The task is to identify which of 9 crystals of space group Cm that contain nitrogen has a maximum zone-centre phonon frequency without LO shift within 20.00 cm⁻¹ of 787.33 cm⁻¹, calculating the maximum zone-centre phonon frequency without LO shift with PET-MAD-S 1.6 in UPET for one candidate at a time. Values of mean nearest-neighbour distance from earlier calculations are available for all candidates and are shown in the following table.

```
candidate    mean nearest-neighbour distance (Å)
YSc2Ga3N6                                 2.0999
HfSiCN                                    1.9822
Zr4HfNbN6                                 2.2522
Zr3Hf3CN5                                 2.2678
Ta2V3CN4                                  2.0909
Y2Al3BN6                                  1.8306
Ga4In2Sb3N3                               2.1722
B8PN7                                     1.5768
In3BN4                                    1.8527
```

Earlier results show a trend for crystals of space group Cm that contain nitrogen. Those whose mean nearest-neighbour distance is larger mostly have a lower maximum zone-centre phonon frequency without LO shift, and this guides the selection. For YSc2Ga3N6, the first candidate, the maximum zone-centre phonon frequency without LO shift comes out at 698.76 cm⁻¹. Below target, so the search moves to HfSiCN, with a smaller mean nearest-neighbour distance (1.9822 Å), and obtains 781.33 cm⁻¹. This is the crystal the search was looking for.